This search uses PW91 in SIESTA to calculate the density of 15 crystals that contain boron, one at a time, until one comes to 5.46 g/cm³ within 0.20 g/cm³.

The mean atomic mass of each candidate is already known and is listed below.

```
candidate           mean atomic mass (u)
Li2YB2C (I4/mmm)                      23
B2AsN (P-4m2)                         28
B2PN (R3m)                            17
ScGa2B3As6 (P3m1)                     56
BP (wurtzite)                         21
ScGa2B3P6 (P3m1)                      34
YAg2B2C (I4/mmm)                      56
AlGaB2N4 (Cm)                         22
B2SbAs (P3m1)                         55
TiB (rock salt)                       29
B7Sb4P3 (R3m)                         47
InBSbAs (P3m1)                        81
Sc9InSn2B3 (P-3m1)                    53
HfB2 (P6/mmm)                         67
B2SbN (R3m)                           39
```

Previous results for crystals that contain boron point to a simple pattern. Where the mean atomic mass is higher, the density is mostly higher as well, and the search follows that.

1. We start with Sc9InSn2B3. Its density comes out at 4.32 g/cm³.
2. Below target. Next is HfB2, chosen for its higher mean atomic mass (67 u), and it gives 11.06 g/cm³.
3. A straight line through the last two results puts the target at a mean atomic mass of about 55 u. Of the crystals left, B2SbAs comes nearest, at 55 u, and gives 5.48 g/cm³.

That matches 5.46 g/cm³ closely enough, so this crystal is the one.